Which of the crystals of space group P2 has the wanted band gap

There are 14 crystals of space group P2 to choose from, and the goal is a band gap of 2.13 eV within 0.10 eV. Candidates are calculated in turn with PBE+D3(BJ) in GPAW. The mean atomic mass is already known for every candidate and is listed below.

```json
[
  {"candidate": "ZrTiCl8", "mean atomic mass (u)": 42.3},
  {"candidate": "TaAsCl8", "mean atomic mass (u)": 53.9},
  {"candidate": "TaBiCl8", "mean atomic mass (u)": 67.4},
  {"candidate": "TaSbCl8", "mean atomic mass (u)": 58.6},
  {"candidate": "LuTaCl8", "mean atomic mass (u)": 64.0},
  {"candidate": "HfSnF8", "mean atomic mass (u)": 44.9},
  {"candidate": "ZrHfI4Cl4", "mean atomic mass (u)": 91.9},
  {"candidate": "LaTaCl8", "mean atomic mass (u)": 60.3},
  {"candidate": "HfSnCl8", "mean atomic mass (u)": 58.1},
  {"candidate": "Ta2AlBiSe8", "mean atomic mass (u)": 102.5},
  {"candidate": "VPtSn2S8", "mean atomic mass (u)": 61.7},
  {"candidate": "ZrTiSn2S8", "mean atomic mass (u)": 52.7},
  {"candidate": "ZrHfI8", "mean atomic mass (u)": 128.5},
  {"candidate": "TaAlCl8", "mean atomic mass (u)": 49.2}
]
```

Among crystals of space group P2, a higher mean atomic mass has mostly gone with a smaller band gap in earlier results, so the next candidate is chosen accordingly.

For TaAlCl8, the first candidate, the result is 2.67 eV.

The last result lies above the target. Going to a higher mean atomic mass, the choice is LaTaCl8 with 60.3 u, giving 2.09 eV.

That matches the target within the tolerance, so the search stops with this crystal.